Setting the volume per atom of SrTaNO2 (I4/mcm) by means of biaxial strain in the (100) plane

The task is to find the biaxial strain in the (100) plane at which the volume per atom of SrTaNO2 (I4/mcm) reaches 13.97 Å³, within 0.06 Å³. Calculations with PET-OMat-S in UPET 0.3.1 answer this. Calculations are available only at 0, +1.5, +3 and +4.5 %.

The search starts at 0 %. The result is 13.26 Å³. A result that is too low calls for a change of setting. The change is chosen because stretching a crystal usually gives it more volume. +3 % is taken next. It yields 13.81 Å³. A linear estimate from the last two runs puts the target near +3.9 %. The closest setting that can be used is +4.5 %. The run there gives 14.10 Å³. Settings +3 % and +4.5 % are neighbours. One result lies above 13.97 Å³, the other below it. Both are outside the tolerance. The closer result belongs to +4.5 % and is 14.10 Å³. A linear estimate places the target at about +3.8 %.